Goal: a lattice parameter b of 8.88 Å for In3Ni2Pd (Cmmm), within 0.01 Å, set by pressure. All runs are PBEsol calculations in VASP 6.6.1. Calculations can be set up at 0, 3, 6 and 12 GPa and at no other settings.

The first run, at 0 GPa, gives 9.15 Å.
Pressure usually shortens the lattice parameters. As the value is too high, 6 GPa is the next setting to try. It gives 9.00 Å.
The last two runs, joined by a straight line, meet the target at roughly 10.8 GPa. The next run is at 12 GPa: 8.88 Å.
With this result inside the tolerance, the search ends. It took three runs.